Worked example: which share of In replaced by Ga yields the wanted lattice parameter a for InTe (I4/mcm)

Our target is a lattice parameter a of 8.52 Å for InTe (I4/mcm), with a tolerance of 0.02 Å. The quantity to vary is the share of In replaced by Ga. Calculations are done with PET-MAD-S 1.6 in UPET. Only the settings 0, 25, 50, 75 and 100 % are available for the calculations.

The first run is at 50 %. It gives 8.40 Å. The result is below the target. To learn which way the value moves, we run at 0 %. This gives 8.55 Å. The target is enclosed by the runs at 0 % and 50 %. A run at 25 %, inside this range, gives 8.46 Å. The results for 0 % and 25 % lie on either side of 8.52 Å. These two settings are neighbours. Neither is within the tolerance. We therefore keep 0 %, whose result is 8.55 Å. The target would be reached at about 8 % on a straight line between them.